Minimum direct gap of SiO2 (rutile) as a function of strain along [110] under uniaxial stress

To locate the strain along [110] under uniaxial stress that brings the minimum direct gap of SiO2 (rutile) to 4.94 eV (tolerance 0.01 eV), we carried out a series of PBE calculations with the unnamed plane-wave code. Calculations are available only at the following settings: -1.2, 0, +1.2 and +2.4 %.

The first setting, 0 %, gives a value of 5.04 eV.

This is too high, and since the direction of change is not yet known, a second run was made at +1.2 %. It gives 4.94 eV. With the target of 4.94 eV reproduced within the tolerance, the search is complete.